The task: find, among 10 crystals that contain phosphorus, a crystal whose density is 4.88 g/cm³ within 0.20 g/cm³. We run PBEsol in VASP 6.6.1, one candidate at a time. The mean atomic mass of each candidate is already known and listed here.

```
candidate    structure  mean atomic mass (u)
In8As4P3N          R3m                  82.8
AlGa3SbAs2P         Pm                  67.3
Zn3P2            P-3m1                  51.6
Al2GaBP4          Pmm2                  32.3
Ga3AsP2           P3m1                  57.7
Al2PN             R-3m                  24.7
EuZn2BiP          P3m1                 104.5
Ga5SbAs4P2          R3                  69.3
Al2Ga2InP5        Imm2                  46.3
TaVMoP3            P-6                  70.1
```

We can use what is known for crystals that contain phosphorus. In earlier results, those with a higher mean atomic mass mostly had a higher density, so that is how we pick.

The first calculation, for TaVMoP3, gives a density of 8.21 g/cm³. Too high, which points to a lower mean atomic mass. Al2PN, at 24.7 u, gives 3.48 g/cm³. Fit a straight line to the last two results and the target falls at a mean atomic mass of roughly 38.1 u. We take Al2GaBP4, with 32.3 u, and get 2.99 g/cm³. The result for Al2GaBP4 moved away from the target, against the rule of thumb, so mean atomic mass is not all that counts. We continue. Since that is too low, we choose Ga3AsP2, with a higher mean atomic mass of 57.7 u, and obtain 4.58 g/cm³. A linear estimate through the last two points suggests a mean atomic mass near 62.5 u. AlGa3SbAs2P, with 67.3 u, is the nearest candidate left, and it gives 4.78 g/cm³. That is close enough to 4.88 g/cm³. This crystal is the answer, and the search took five runs.